**Crystals of three elements: search for a set minimum direct gap**

Among 11 crystals of three elements, a crystal with a minimum direct gap of 2.0 eV, within 0.2 eV, was sought. Candidates were calculated one after another with HSE06 in VASP. Before these calculations, all structures had been relaxed using r2SCAN.

The mean atomic mass was already known for every candidate, as listed below.

| candidate | mean atomic mass (u) |
|---|---|
| ScNiBi (half-Heusler) | 104.21 |
| BeCd2Se3 (P3m1) | 78.46 |
| GaInSe2 (I222) | 85.62 |
| AlGa2N3 (Cc) | 34.74 |
| Al3Ga2Sb5 (I-4m2) | 82.92 |
| VGaO4 (Cmcm) | 30.78 |
| MgCN2 (R-3m) | 16.08 |
| Zr2HfO6 (P-3m1) | 50.77 |
| Zr3HfO8 (Cmmm) | 48.35 |
| TiGeO4 (P2_1/c) | 30.75 |
| CaTiO3 (I4/mcm) | 27.19 |

In earlier results for crystals of three elements, those with a higher mean atomic mass had mostly shown a smaller minimum direct gap. The candidates were selected on this basis.

The first candidate was MgCN2, with a minimum direct gap of 5.9 eV. The result exceeded the target, and BeCd2Se3, whose mean atomic mass was 78.46 u, was chosen for its higher mean atomic mass. It gave 1.9 eV. This crystal was the one sought, and no further candidates were examined.